## Reaching a chosen strain normal to the plane in Mg4Te3S (Cm) by adjusting the biaxial strain in the (001) plane

At which biaxial strain in the (001) plane does Mg4Te3S (Cm) attain a strain normal to the plane of 0.9 %, within 0.2 %? r2SCAN calculations in the unnamed code address this. We considered exclusively the values -1.5, -0.75, +0.75 and +1.5 %.

We start at −1.5 % and obtain 1.6 %.

Physical reasoning sets the next step: a crystal that is stretched in a plane usually gets thinner across it. As the value is too high, the search continues at −0.75 % and obtains 0.8 %.

The result agrees with the target of 0.9 % within the tolerance, and the search is complete.

By interpolation, a value of exactly 0.9 % lies at about −0.844 %.